Among 9 indium vacancies, a crystal is sought whose defect formation energy lies within 0.10 eV of 2.18 eV. The defect formation energy is obtained candidate by candidate from PET-OMat-S+D3(BJ) calculations in UPET 0.3.1. The table below records the outward shift of the neighbours of the candidates, taken from earlier calculations.

| candidate | crystal structure | defect | mean outward shift of neighbours (Å) |
|---|---|---|---|
| AlInSbAs | R3m | In vacancy, cell of 27 atoms | -0.4 |
| InAs | zinc blende | In vacancy, cell of 31 atoms | -0.4 |
| Al2Ga3In3N8 | Cm | In vacancy (site 3 of 3), cell of 31 atoms | 0.1 |
| ZnIn2S4 | P6_3mc | In vacancy (4-fold site), cell of 41 atoms | -0.4 |
| GaInN2 | P3m1 | In vacancy, −1% biaxial strain in the (0001) plane, cell of 35 atoms | 0.0 |
| Sc2GaInO6 | R3 | In vacancy, cell of 39 atoms | 0.2 |
| GaInP2 | P3m1 | In vacancy, cell of 35 atoms | -0.4 |
| Al2InSb3 | Imm2 | In vacancy, cell of 29 atoms | -0.5 |
| Al3InP4 | P3m1 | In vacancy, cell of 31 atoms | -0.4 |

Earlier results for indium vacancies show that those with a larger outward shift of the neighbours mostly have a higher defect formation energy, and this guides the choice of candidates. The search started from the In vacancy in AlInSbAs, for which the calculated defect formation energy is 3.05 eV. The last result is too high, so a crystal with a smaller outward shift of the neighbours was taken next: the In vacancy in Al2InSb3, with an outward shift of the neighbours of -0.5 Å. It gave 2.24 eV. As this agrees with the target of 2.18 eV, the crystal in question is the one sought, found after two runs.